My goal was a minimum direct gap of 2.47 eV for ZrHfPb2O6 (Pmm2), within 0.02 eV, by adjusting the biaxial strain in the (001) plane. I did the calculations in SIESTA at the PBEsol level. The crystal structures I started from were relaxed with r2SCAN. Runs are possible only at -2, -1, 0, +1 and +2 %.

At 0 %, the first result was 2.38 eV. The value was below the target. Since a single run doesn't show the direction, I made a second one at -1 %, which gave 2.48 eV. This is close enough to 2.47 eV, and the search ended with that run. Exactly 2.47 eV should be reached near -0.90 %, interpolating between the results.